## Biaxial strain in the (0001) plane as a means of setting the Fermi velocity of AlWN2 (P3m1)

The question addressed here is what biaxial strain in the (0001) plane gives AlWN2 (P3m1) a Fermi velocity of 2.428 ×10⁵ m/s, allowing a deviation of 0.006 ×10⁵ m/s. It is answered by calculations with PW91 in FLEUR MaX-R8.1. Structural relaxation was carried out beforehand with r2SCAN, and the resulting structures were used without further change. The available settings are limited to -1.2, 0, +1.2 and +2.4 %.

The value obtained at 0 %, the starting point, is 2.392 ×10⁵ m/s. This is below the target. Since a single run does not show which direction to take, a second run is made at +2.4 %, giving 2.309 ×10⁵ m/s. A straight line through the last two runs reaches the target at about −1.0 %. The nearest available setting, −1.2 %, gives 2.427 ×10⁵ m/s. The result is within the tolerance, so no further runs are needed. The search required three runs in total.